## Solution: picking one of the crystals that contain fluorine with a set mean nearest-neighbour distance

Problem: which of 11 crystals that contain fluorine has a mean nearest-neighbour distance of 2.2484 Å, within 0.0200 Å? The mean nearest-neighbour distance is calculated with SevenNet-l3i5 in SevenNet, one candidate at a time.

Already available for every candidate is its mean atomic mass:

```
candidate           mean atomic mass (u)
YF3 (ReO3 type)                    36.48
HfNiF6 (Fm-3m)                     43.90
MnAl2FeF10 (C2/m)                  25.34
CsRbGeF6 (P3m1)                    45.00
Cs4PtRuF12 (P-3m1)                 58.65
AgF (rock salt)                    63.43
CuSbF4 (Cmmm)                      43.55
NbO2F (P4/mmm)                     35.98
Sc3C2F (P-3m1)                     29.65
NaMgF3 (Cmcm)                      20.86
PbClF (P6_3/mmc)                   87.22
```

For crystals that contain fluorine, earlier results suggest that a higher mean atomic mass mostly comes with a larger mean nearest-neighbour distance. The candidates are picked with this in mind.

The search begins with MnAl2FeF10, which gives 1.8436 Å. To bring the value up, AgF is taken next, since its mean atomic mass is higher (63.43 u). The result is 2.5125 Å. Next comes CsRbGeF6, whose mean atomic mass of 45.00 u is nearest to 48.39 u, where a straight line through the last two results reaches the target. It gives 2.1159 Å. That is too low, so a crystal with a higher mean atomic mass comes next: Cs4PtRuF12, with a mean atomic mass of 58.65 u. It gives 2.2417 Å. Match found. The search is complete after four runs.